Selecting from films with (110) faces by ionisation energy

The aim was to find, among 13 films with (110) faces, a crystal with an ionisation energy of 5.7 eV within 0.1 eV. Calculations used PBEsol in VASP, one candidate after another. Earlier calculations give the band gap of every candidate. These values are listed below.

```
candidate        crystal structure                     film  band gap (eV)
Mg2ZnSnO4(110)                I4mm                    6.5 Å          1.836
Pb3SeS2(110)                I4/mmm                   11.9 Å          0.994
MgCdTe2(110)                 I-42d                    4.6 Å          2.389
Ba3Ca2S5(110)                    –  11 Å, Ca at the surface          1.353
Al3Sb2P(110)                     –   13 Å, P at the surface          0.519
TiPtSn2Te8(110)                  –  11 Å, Ti at the surface          0.402
SiGe(110)              zinc blende          7.8 Å, H-capped          1.141
In2Se3(110)                   Imm2                    3.9 Å          1.717
Sc4GaN5(110)                  C2/m                    5.9 Å          1.090
AlN(110)                 rock salt                   21.5 Å          1.234
Mg2P2O7(110)                  C2/m                    5.0 Å          4.589
Ga3AsP2(110)                Cmc2_1                   11.4 Å          1.262
NaLiCl2(110)                P4/mmm                   13.4 Å          5.330
```

For films with (110) faces, earlier results show that the ionisation energy is mostly higher where the band gap is larger. The search made use of this.

TiPtSn2Te8(110) was calculated first. It gives 5.0 eV. To raise the result, we chose Ba3Ca2S5(110), whose band gap is larger (1.353 eV). This gives 4.5 eV. The result for Ba3Ca2S5(110) moved away from the target, against the rule of thumb. The band gap is not all that counts. To raise the result, we chose MgCdTe2(110), whose band gap is larger (2.389 eV). This gives 5.7 eV. Its value matches 5.7 eV within the tolerance, so this crystal is the one we looked for.